The aim is to find, among 15 crystals of space group R3m, one whose maximum zone-centre phonon frequency without LO shift is 205.4 cm⁻¹ to within 20.0 cm⁻¹. Each candidate is calculated in turn with PET-OMat-S, using UPET 0.3.1. We already have the mean atomic mass for all candidates, as listed below.

```
candidate   mean atomic mass (u)
Al2In3Sb4N                  89.9
Si3GeSn4                    79.0
CdSiAs2                     72.6
ZnCdTe2                    108.2
Sc2AlIn2N5                  41.7
Ni3PtSn4                   105.7
InAlSb2                     96.3
Y2Sc4AlN7                   34.5
Al2B3As5                    46.1
Sc2Ni2SnSe                  67.5
ZnCdIN                      79.7
HfVWC2                      87.5
TiNbAl3Ni3                  49.7
GaBP2                       35.6
NbInCS                      62.9
```

Past results for crystals of space group R3m point the way: a higher mean atomic mass has mostly come with a lower maximum zone-centre phonon frequency without LO shift, and the choice follows from that.

Our first calculation is for Sc2Ni2SnSe and gives 249.2 cm⁻¹. The value lies above the target, and CdSiAs2, whose mean atomic mass of 72.6 u is higher, is tried next. The result is 381.4 cm⁻¹. With CdSiAs2, the result went the wrong way despite the rule of thumb. The mean atomic mass is not the whole story, but we continue. Being too high, this points towards a higher mean atomic mass. The candidate InAlSb2, with a mean atomic mass of 96.3 u, gives 295.2 cm⁻¹. Being too high, this points towards a higher mean atomic mass. The candidate ZnCdTe2, with a mean atomic mass of 108.2 u, gives 164.0 cm⁻¹. A linear estimate based on the last two results gives a mean atomic mass of roughly 104.4 u. Among those left, Ni3PtSn4 is closest at 105.7 u. Its result is 202.5 cm⁻¹. That matches the target of 205.4 cm⁻¹, and the search ends after five runs.